We look for the pressure at which NaF (rock salt) has a band gap of 6.317 eV. A deviation of up to 0.030 eV is accepted. Each run is a PBEsol calculation with Quantum ESPRESSO 7.5. The list of possible settings is fixed: 0, 2, 4 and 8 GPa. Runs at other settings are not possible.

We start at 4 GPa. The result is 6.486 eV. We are above the target. With one point the direction is unclear, so the next run is at 0 GPa. It yields 6.115 eV.

Drawing a straight line through the last two results gives about 2.2 GPa. The next run is at 2 GPa, the nearest option. The result is 6.311 eV. This value is close enough to the target of 6.317 eV. The search took three runs.